### Going through crystals that contain indium to match a minimum optical phonon frequency

Let's search 12 crystals that contain indium for one whose minimum optical phonon frequency comes to 32 cm⁻¹, within 2 cm⁻¹, calculating one candidate at a time with PET-OMat-S in UPET 0.3.1. We can write down the bulk modulus for each candidate, since earlier calculations already give it:

```
candidate     structure  bulk modulus (GPa)
InSbAsN            P3m1                  60
Ga2InSb2As         Imm2                  45
AlIn2N3           I-4m2                 139
AlGa3In2N6           Cm                 149
In3Ag2            P-3m1                  53
InCuAuSb           P3m1                  79
In7As3P4            R3m                  53
Al2Ga3In3Sb8       P3m1                  41
Sc4AlInIr2         Pmmm                  99
GaInSbN              Pm                  31
Ga3In3As5P         Pmm2                  54
AlInPt5          P4/mmm                 175
```

Going by earlier results for crystals that contain indium, those whose bulk modulus is higher mostly have a minimum optical phonon frequency that is higher. That steers the next pick.

The first candidate is Ga2InSb2As, and it gives 52 cm⁻¹.

The value is too high. A crystal with a lower bulk modulus is taken next, GaInSbN (31 GPa), and gives 32 cm⁻¹.

That matches 32 cm⁻¹, so the search ends here after two runs.